Goal: an electron affinity of 4.413 eV for MgTe (NiAs type), within 0.020 eV, by choosing the thickness of a film with (10-10) faces. Method: PBE, run in VASP 6.6.1. Only the settings 7.3, 11, 14.7 and 18.3 Å are open to us.

First run: at 7.3 Å, the result is 4.119 eV. The search starts at the edge of the range of settings. That first value is already too low. So every remaining candidate lies on one side. Next comes 14.7 Å. The result is 4.415 eV. At 14.7 Å the result is 4.415 eV, close enough to 4.413 eV. We stop here, after two runs.